Calculations with r2SCAN in the unnamed plane-wave code determine the thickness of a film with (100) faces that brings the electron affinity of GeO2 (rutile) to 5.83 eV within 0.01 eV. Runs are possible only at 6.6, 8.9, 11.1 and 13.3 Å.

The first run, at 6.6 Å, gives 5.75 eV. 8.9 Å is tried next, as the first run, made at the outermost setting, came out too low and left settings on one side only. Result: 5.83 eV. That matches 5.83 eV within tolerance, and the search stops here, after two runs.